The strain along [100] under uniaxial stress at which the mean nearest-neighbour distance of SiGeO4 (Cmmm) reaches 1.830 Å, within 0.001 Å, was determined by calculations with MACE-MPA-0 in MACE. The answer has to be looked for among 0, +1, +2 and +3 %, since runs are possible at these settings only.

The first run, at +2 %, gave 1.835 Å. The run so far gave a value that is too high, and stretching a crystal usually moves its atoms apart. This points towards 0 %, which was run next and gave 1.825 Å. A straight line through the last two results gives about +1.0 % for the target. The nearest available setting is +1 %, which gave 1.830 Å. With this result the target of 1.830 Å is reached within the tolerance, and the search was ended after three runs.